One of 11 crystals of space group R32 is to be identified whose band gap comes to 1.3 eV, within 0.1 eV. The candidates are calculated in turn with PBEsol in Quantum ESPRESSO 7.5.

For each candidate, the table below gives the formation energy obtained in previous calculations.

| candidate | formation energy (eV/atom) |
|---|---|
| SrZrAl2O6 | -3.1083 |
| Mg5Ag | -0.0636 |
| AlGaS3 | -0.8464 |
| TaNbAg2O6 | -1.9633 |
| BaTiAl2O6 | -2.7752 |
| Au10SbAs | 0.0582 |
| Cd5Sn | 0.0572 |
| CaTiAl2O6 | -2.9716 |
| SrTiAl2O6 | -2.9058 |
| YScO3 | -3.5887 |
| PtRh5B6 | -0.3550 |

Earlier results for crystals of space group R32 show that those with a higher formation energy mostly have a smaller band gap. This guides the choice of the next candidate. Starting with YScO3, one obtains 4.4 eV. The result exceeds the target. The next candidate is therefore PtRh5B6, whose formation energy is higher at -0.3550 eV/atom. Its result is 0.0 eV. Since the value is too low, the search moves to a lower formation energy and takes AlGaS3 (-0.8464 eV/atom), which yields 1.3 eV. With this result the search among the crystals is complete, after three runs.